The goal is to find, among 10 lead-doped crystals, a crystal whose substitution energy is 2.23 eV to within 0.10 eV. The substitution energy was computed with PBE in VASP, candidate by candidate. Earlier calculations give the following distance to the site's neighbours for the candidates:

| candidate | crystal structure | defect | mean distance to neighbours (Å) |
|---|---|---|---|
| AlInCu2S4 | I-4 | Pb-doped, cell of 32 atoms | 2.7949 |
| AlFeBi2O6 | R3 | Pb-doped, cell of 30 atoms | 2.5680 |
| AlCuSi2N4 | I-4 | Pb-doped, cell of 32 atoms | 2.2536 |
| SiSnC2 | R3m | Pb-doped, cell of 28 atoms | 2.3051 |
| GaNi | CsCl type | Pb-doped, cell of 32 atoms | 2.6798 |
| Mo3Sb7 | Im-3m | Pb-doped, cell of 40 atoms | 3.0435 |
| Mg2Cd | Cmcm | Pb-doped, cell of 36 atoms | 3.2367 |
| TaWMoN3 | R3 | Pb-doped, +0.75% biaxial strain in the (0001) plane, cell of 24 atoms | 2.4643 |
| RbLaAl2As2 | Pm | Pb-doped, cell of 24 atoms | 2.9325 |
| Ta3Sb | Pm-3n | Pb-doped, cell of 32 atoms | 2.9963 |

Earlier results for lead-doped crystals show that a larger distance to the site's neighbours mostly goes with a lower substitution energy, so that's a useful guide for picking the next candidate.

I started with Pb-doped AlCuSi2N4, which gives 6.28 eV.

Since the result is above the target, I picked a crystal with a larger distance to the site's neighbours, Pb-doped Mo3Sb7 with 3.0435 Å, and got 1.07 eV.

Drawing a straight line through the previous two points, the target should be near a distance to the site's neighbours of 2.8676 Å. The nearest remaining candidate is Pb-doped RbLaAl2As2, at 2.9325 Å, which gives 1.45 eV.

From the last two results, a linear estimate gives a distance to the site's neighbours of about 2.7047 Å. Of the remaining crystals, Pb-doped GaNi is nearest with 2.6798 Å. Its result is 2.30 eV.

It's within the tolerance, so this is the one. Total: four runs.